The pressure that gives ZnSnTe2 (R-3m) a chosen change in volume per atom

The target is a change in volume per atom of −1.78 % for ZnSnTe2 (R-3m), within 0.20 %. The setting to vary is pressure. Each run uses PBEsol in GPAW 26.7.0. The settings at which a calculation may be performed are restricted to 1, 2, 3 and 4 GPa.

At 2 GPa, the first run yields −3.35 %. The value is below the target. The direction is not yet known. A second run at 4 GPa gives −6.17 %.

The last two runs give a straight line. That line hits the target at roughly 0.9 GPa. So the next run is at 1 GPa. It yields −1.74 %. This result is within the tolerance. In total the search used three runs.